A screen of crystals of space group P2_1/m by density

Among 8 crystals of space group P2_1/m, we look for one with a density of 5.3 g/cm³, within 0.3 g/cm³, calculating each candidate separately with PBE in the unnamed code. The candidates and their known values of the mean atomic mass are given below.

| candidate | mean atomic mass (u) |
|---|---|
| AlRu4 | 86 |
| GeSn2O3 | 60 |
| ZrNbTe3 | 113 |
| PtMoGe4 | 97 |
| Mg | 24 |
| SnPbO2 | 89 |
| Mo2Se5 | 84 |
| Na | 23 |

The choice here is guided by earlier results for crystals of space group P2_1/m: a higher mean atomic mass mostly comes with a higher density. For ZrNbTe3, the first candidate, the calculated density is 7.1 g/cm³. The result lies above the target. The next candidate therefore has a lower mean atomic mass: PtMoGe4, at 97 u, which gives 9.4 g/cm³. Against expectation, PtMoGe4 gives a value further from the target, so the mean atomic mass is only part of the picture. The search continues. Since the value is too high, we turn to GeSn2O3, with a lower mean atomic mass of 60 u. The result is 5.4 g/cm³. This crystal is the one that was looked for, and the search ends here.